Task: find which of 12 crystals of four elements has a band gap of 3.06 eV, within 0.30 eV. The band gap is calculated for one candidate at a time with mBJ in VASP. The geometries were taken from a previous relaxation with PBEsol. For guidance, the mean atomic mass of each candidate is known and tabulated here.

| candidate | structure | mean atomic mass (u) |
|---|---|---|
| Sc2AsPO8 | I-4m2 | 27 |
| Ca2Mg2OF6 | Pmmn | 24 |
| Cd2Sn2SeS3 | Cm | 80 |
| KZr2BiO6 | P4/mmm | 53 |
| YAlInN3 | P3m1 | 45 |
| Sn2Pb4Bi2O13 | Imm2 | 81 |
| NaAsTeSe | P3m1 | 76 |
| KYSO | P2/m | 44 |
| Rb2SrZnF6 | P4/mmm | 44 |
| Zn6WTeN8 | Pm | 51 |
| ScAlInN3 | Imm2 | 38 |
| MgZnSn2O6 | R3 | 42 |

In earlier results for crystals of four elements, mean atomic masses and band gaps mostly moved in opposite directions: a higher mean atomic mass, a smaller band gap. This trend guides the selection here.

1. First candidate: Rb2SrZnF6. Calculated band gap: 7.35 eV.
2. This is too high, so a crystal with a higher mean atomic mass is next: Cd2Sn2SeS3, with 80 u. It gives 0.80 eV.
3. Too low. Moving to a lower mean atomic mass, KZr2BiO6 (53 u) is calculated and yields 3.24 eV.

KZr2BiO6 gives 3.24 eV, which is within tolerance. The search is complete after three runs.